Calculations at the vdW-DF-cx level in SIESTA are used here to find, one by one, which of 13 crystals that contain tungsten has a density of states near the Fermi level of 0.26 states/eV per atom, within 0.02 states/eV per atom. Before these calculations, all structures were relaxed with r2SCAN.

Known values of mean atomic mass for the candidates are collected below.

| candidate | structure | mean atomic mass (u) |
|---|---|---|
| NbWSi4 | Cmmm | 64.85 |
| WMoN2 | P6_3/mmc | 76.95 |
| TaWMo2As4 | Pmm2 | 107.05 |
| Sr2CoWO6 | Fm-3m | 51.40 |
| Ta3WSi2Ge2 | Pm | 116.01 |
| Zr3WSi2Ge2 | Pm | 82.37 |
| RuWN | P4/nmm | 99.64 |
| WMo | C2/m | 139.90 |
| PtW3 | Pm-3n | 186.65 |
| W3Mo | Cmcm | 161.87 |
| TaWMo2N4 | Pmm2 | 76.59 |
| Ti3WSi2Ge2 | Pm | 66.11 |
| TaWSi | Ima2 | 130.96 |

In earlier results for crystals that contain tungsten, mean atomic mass and density of states near the Fermi level mostly rise together: a higher mean atomic mass goes with a higher density of states near the Fermi level. This guides the choice.

1. For the first candidate, Ta3WSi2Ge2, the density of states near the Fermi level comes out at 0.45 states/eV per atom.
2. Too high. Next is TaWMo2N4, whose mean atomic mass of 76.59 u is lower, with a result of 0.46 states/eV per atom.
3. That is further from the target than before, so the mean atomic mass of TaWMo2N4 did not predict it well. The search continues. Since the result is too high, NbWSi4 is chosen next for its lower mean atomic mass of 64.85 u, and it gives 0.26 states/eV per atom.

The search is complete after three runs, since this crystal meets the target.